## Finding the strain along [100] under uniaxial stress at which Sr2HfTiO6 (Amm2) reaches a target band gap

At which strain along [100] under uniaxial stress the band gap of Sr2HfTiO6 (Amm2) comes to 2.440 eV, within 0.020 eV, is settled here by calculations with PBEsol in VASP. Only the settings -2.4, -1.2, 0, +1.2 and +2.4 % were available for the runs.

First, 0 % is tried, giving 2.617 eV. One run does not reveal in which direction a lower value lies, so a second run is made at -1.2 %. The result is 2.677 eV. Linear estimation from the last two runs gives about +3.5 %. Of the available settings, +2.4 % lies nearest, and it yields 2.439 eV. With this value inside the tolerance, the search is complete after three runs.